The question is which of 9 crystals of three elements has a bulk modulus of 18.17 GPa, to within 4.00 GPa. The bulk modulus is calculated for one candidate at a time with UPET at the PET-OMat-S+D3(BJ) level.

The volume per atom of every candidate is already known from previous calculations. The values are as follows.

| candidate | structure | volume per atom (Å³) |
|---|---|---|
| CaCdCl4 | C2/m | 26.3 |
| In2Se2S | P-3m1 | 24.4 |
| W2Te3Se | P-6m2 | 23.2 |
| SiGe5P8 | Cc | 20.7 |
| Nb3Al3N8 | Pm | 13.5 |
| Zn3CdO4 | P-4m2 | 13.1 |
| YGaN2 | P-4m2 | 14.6 |
| Al3As2P | P6_3mc | 21.9 |
| W2TeS3 | Pmc2_1 | 19.5 |

Which candidate to try is decided with reference to crystals of three elements, for which earlier work shows that a larger volume per atom is mostly accompanied by a lower bulk modulus. First in line is YGaN2, with a calculated bulk modulus of 131.22 GPa. The value lies above the target, and CaCdCl4, whose volume per atom of 26.3 Å³ is larger, is tried next. The result is 18.87 GPa. This is the crystal that was sought, and the search ends after two runs.